**Finding the strain along [11-20] under uniaxial stress that gives TiVN2 (R-3m) a chosen density**

The task is to find the strain along [11-20] under uniaxial stress at which the density of TiVN2 (R-3m) reaches 5.785 g/cm³, within 0.007 g/cm³. We answer this with r2SCAN calculations in VASP. In this workflow the setting can take the values -2.4, -1.2, 0, +1.2 and +2.4 % and nothing in between.

A first run at 0 % yields 5.800 g/cm³.

The current value is too high. Since stretching a crystal usually lowers its density, the next setting has to lie on the side that corrects this, which is +1.2 %. It gives 5.766 g/cm³.

The search ends without a setting inside the tolerance. The target of 5.785 g/cm³ falls between the results of 0 % and +1.2 %, two neighbouring settings, but neither lands close enough. The better of them is 0 %, at 5.800 g/cm³. Linear interpolation between the two results gives about +0.5 % for the target.